# Locating the biaxial strain in the (0001) plane that yields a desired band gap for Si (R-3)

At which biaxial strain in the (0001) plane does the band gap of Si (R-3) reach 0.697 eV, within 0.002 eV? We answer this with SCC-DFTB calculations in DFTB+. Runs can be carried out only at -2, -1, 0, +1 and +2 %, with no intermediate settings.

Starting from 0 %, the calculation gives 0.662 eV. With the result below the target and only one point available, a run at +2 % tests the direction. It returns 0.697 eV. This value falls inside the tolerance, which concludes the search.